Finding the share of Sn replaced by Ge at which Sn (diamond) reaches a set longitudinal speed of sound

This search looks for the share of Sn replaced by Ge at which the longitudinal speed of sound of Sn (diamond) equals 3.516 km/s within 0.030 km/s. Each run is a PBE calculation in the unnamed plane-wave code. The workflow only runs at a fixed set of settings, so I can choose among 0, 12.5, 62.5, 87.5 and 100 % and no other values.

The run at 0 % comes first and gives 3.435 km/s. Run one was made at the extreme setting and fell short of the target. With the remaining settings all on one side, 12.5 % came next. Its result was 3.512 km/s. The search is complete after two runs, as the result falls within the tolerance.